### Which of the crystals that contain gallium has the wanted mean nearest-neighbour distance

The aim is to find, among 11 crystals that contain gallium, one with a mean nearest-neighbour distance of 2.0242 Å (tolerance 0.0200 Å). Each candidate is calculated in turn with PBEsol in VASP 6.6.1. Candidates with their known mean atomic mass:

\begin{tabular}{lr}
\hline
candidate & mean atomic mass (u) \\
\hline
AlGa3Sb3As (R3m) & 85 \\
Al5GaAs2P4 (Cm) & 40 \\
Al2GaSb2As (Imm2) & 74 \\
TbGaCd2 (Heusler) & 113 \\
Al3GaP2N2 (Pm) & 30 \\
GaIn2BN4 (Pm) & 46 \\
AlGa7P8 (P-4m2) & 48 \\
Al2Ga4Sb3P3 (P3m1) & 66 \\
AlGaIn2P4 (P-42m) & 56 \\
Ga2AsBr (Pmn2\_1) & 74 \\
Nb6GaSn (Pm-3) & 93 \\
\hline
\end{tabular}

Earlier results for crystals that contain gallium show that those with a higher mean atomic mass mostly have a larger mean nearest-neighbour distance. That guides the choice here.

The calculated mean nearest-neighbour distance of AlGaIn2P4, the first candidate, is 2.4179 Å.

Above target, so the next candidate has a lower mean atomic mass: Al3GaP2N2 at 30 u. It gives 2.0210 Å.

That is close enough to 2.0242 Å to be within the tolerance, so this crystal is the one sought.